The task is to find the biaxial strain in the (001) plane for which the density of AlFeCo2 (Heusler) equals 7.50 g/cm³, allowing 0.01 g/cm³. Runs are done with HSE06 in the unnamed plane-wave code. Calculations are limited to the settings -3, -2, -1 and 0 %.

At -2 % the result is 7.41 g/cm³. -3 % next, because the value is too low and stretching a crystal usually lowers its density. Result: 7.50 g/cm³. 7.50 g/cm³ at -3 % meets the target of 7.50 g/cm³. Done in two runs.